For Al6AsP5 (P3m1), we seek the biaxial strain in the (0001) plane at which the mean nearest-neighbour distance comes to 2.383 Å within 0.001 Å, using PBEsol calculations in GPAW 26.7.0. Calculations are available only at -1, 0, +1 and +2 %, so the answer must be chosen from these settings.

Starting at 0 % gives 2.376 Å. The value so far is too low. Since stretching a crystal usually moves its atoms apart, the next run uses +1 %, which gives 2.380 Å. A straight line through the last two runs reaches the target near +1.8 %. The nearest available setting, +2 %, gives 2.383 Å. This meets the target: at +2 %, the value is 2.383 Å, found after three runs.